Which of these 12 crystals that contain boron has a band gap of 0.875 eV, give or take 0.100 eV? One candidate at a time, WC calculations in ABINIT 10.8.3 answer that.

Based on earlier calculations, the candidates have the following volume per atom:

| candidate | volume per atom (Å³) |
|---|---|
| AlB3P4 (P-43m) | 13.703 |
| Al3BP4 (P-43m) | 18.005 |
| SrB6 (Pm-3m) | 10.415 |
| B6P (R-3m) | 8.674 |
| YB2 (P6/mmm) | 11.857 |
| ScBN2 (P3m1) | 9.995 |
| B6As (R-3m) | 9.166 |
| InBN2 (P3m1) | 10.438 |
| BP (zinc blende) | 11.574 |
| GaBN2 (P3m1) | 8.587 |
| AlBP2 (P-4m2) | 15.722 |
| YB6 (Pm-3m) | 9.715 |

Earlier results for crystals that contain boron show that those with a larger volume per atom mostly have a smaller band gap, which helps guide the choice. The first candidate is AlBP2, and its band gap comes out as 0.527 eV. The value falls short, so the choice falls on YB2, which has a smaller volume per atom of 11.857 Å³. It gives 0.000 eV. That moved away from the target for YB2, so the rule based on volume per atom clearly has limits. To bring the value up, B6As is next, as its volume per atom is smaller (9.166 Å³). The result is 2.631 eV. The last two results, joined by a straight line, reach the target at a volume per atom of about 10.962 Å³. So next is InBN2, with 10.438 Å³, giving 0.817 eV. It falls within the tolerance, so the crystal has been found.